The mean nearest-neighbour distance of LaC2 (I4/mmm) is to be brought to 1.706 Å, within 0.001 Å, by a suitable choice of thickness of a film with (001) faces. The calculations use PET-OMat-S in UPET 0.3.1. The choice is limited to 9.8, 13.1, 16.3 and 19.6 Å, since these are the only settings at which runs can be made.

The search starts at 13.1 Å, with a result of 1.716 Å. This lies above the target. To see which way the value moves, a second run is made at 9.8 Å, which gives 1.706 Å. At 9.8 Å, the value of 1.706 Å meets the target of 1.706 Å, after two runs.